Using SIESTA with AM05, we calculate the minimum direct gap of 10 crystals that contain silicon, one at a time, looking for a value of 0.83 eV within 0.20 eV. The crystal structures had been relaxed with LDA before these calculations were carried out.

We already know the mean atomic mass of all the candidates. The values are listed below.

| candidate | mean atomic mass (u) |
|---|---|
| MgSiAs2 (Pna2_1) | 50.6 |
| Si3Ge (C2/m) | 39.2 |
| Si3SnO8 (C2/m) | 27.6 |
| MgSiP2 (Pna2_1) | 28.6 |
| HfSi3O8 (C2/m) | 32.6 |
| Si3GeO8 (C2/m) | 23.7 |
| Y2Ni2SiTe (R3m) | 75.1 |
| MgSiN2 (Pna2_1) | 20.1 |
| Si3SnO8 (Cmmm) | 27.6 |
| Sc2Si2O7 (C2/m) | 23.5 |

For crystals that contain silicon, previous calculations suggest that as the mean atomic mass rises, the minimum direct gap tends to fall. We choose the next candidate on that basis. The first candidate is MgSiP2, whose minimum direct gap comes out at 1.85 eV. Too high. A higher mean atomic mass should help, so Si3Ge is next, with a mean atomic mass of 39.2 u. It gives 0.86 eV. That matches the target of 0.83 eV within the tolerance, and the search is complete after two runs.